Search among crystals that contain cadmium for a given mean nearest-neighbour distance

Target: mean nearest-neighbour distance of 2.1301 Å, within 0.0400 Å, among 15 crystals that contain cadmium. Method r2SCAN, program VASP, one candidate per run. Candidates and their mean atomic masses, known in advance:

| candidate | structure | mean atomic mass (u) |
|---|---|---|
| Zn3Cd3SeS5 | P3m1 | 64.4 |
| MgCdHgTe3 | C222 | 120.0 |
| Ba2CdS3 | Pnma | 80.5 |
| LiCd2Ge | F-43m | 76.1 |
| Cd4Te3S | Pm-3m | 108.1 |
| Zn3Cd2O5 | Imm2 | 50.1 |
| Li2CdSb | Heusler | 62.0 |
| Cd4Hg2Se3S3 | P3m1 | 98.7 |
| ZnCdSn4O10 | Amm2 | 50.8 |
| CeCdCuO4 | I4mm | 54.3 |
| MgCdGe2As4 | I-4 | 72.7 |
| MgCd | Pmma | 68.4 |
| Cd2AgSn | F-43m | 112.8 |
| Cd2Ge2Te2SeS | Pmm2 | 92.0 |
| ZrCdO3 | cubic perovskite | 50.3 |

For crystals that contain cadmium, a higher mean atomic mass has mostly been found together with a larger mean nearest-neighbour distance in earlier results. The next candidate was selected on this basis. The first candidate is Cd4Te3S. Its mean nearest-neighbour distance comes out as 2.9759 Å. Above target, hence a candidate with a lower mean atomic mass: ZnCdSn4O10 (mean atomic mass 50.8 u) gives 2.0302 Å. The target corresponds, by a straight line through the two latest results, to a mean atomic mass of about 56.9 u. CeCdCuO4 is closest at 54.3 u. It gives 2.1192 Å. This result meets the target of 2.1301 Å, so the crystal sought has been found, after three runs.